## Screening of crystals of two elements by maximum zone-centre phonon frequency without LO shift

A search was made among 12 crystals of two elements for a maximum zone-centre phonon frequency without LO shift of 326.79 cm⁻¹, within 20.00 cm⁻¹, with each candidate calculated in turn using vdW-DF-C09 in SIESTA 5.4.2. Previously calculated values of the mean nearest-neighbour distance for the candidates were as follows.

```
candidate    structure  mean nearest-neighbour distance (Å)
Si3Sn             P3m1                               2.4354
BN               P-6m2                               1.4581
GaN           wurtzite                               1.9586
CrBr2           rutile                               2.5755
CdSe       zinc blende                               2.6552
NiTe         NiAs type                               2.6252
SnSe2        CdI2 type                               2.7587
TaIr3       Cu3Au type                               2.7521
MnBr2           rutile                               2.6256
PtSi2         fluorite                               2.5183
CdCl2             R-3m                               2.6415
NbP            WC type                               2.5343
```

For crystals of two elements, previous results indicated that the mean nearest-neighbour distance and the maximum zone-centre phonon frequency without LO shift mostly moved in opposite directions, those with a larger mean nearest-neighbour distance having a lower maximum zone-centre phonon frequency without LO shift. This informed the selection. The first candidate was GaN, whose maximum zone-centre phonon frequency without LO shift came out as 665.34 cm⁻¹. Being too high, the result led to the choice of Si3Sn, a crystal with a larger mean nearest-neighbour distance of 2.4354 Å, which yielded 461.60 cm⁻¹. A linear estimate based on the last two results gave a mean nearest-neighbour distance of about 2.7509 Å. The candidate TaIr3, with 2.7521 Å, was closest and resulted in 182.02 cm⁻¹. A straight line through the last two results put the target at a mean nearest-neighbour distance of about 2.5881 Å. Of the candidates left, CrBr2 came nearest, at 2.5755 Å, and it gave 220.73 cm⁻¹. As the value fell short of the target, the next candidate was PtSi2, whose mean nearest-neighbour distance was smaller at 2.5183 Å. The result was 313.55 cm⁻¹. This crystal matched the target of 326.79 cm⁻¹, and the search ended after five runs.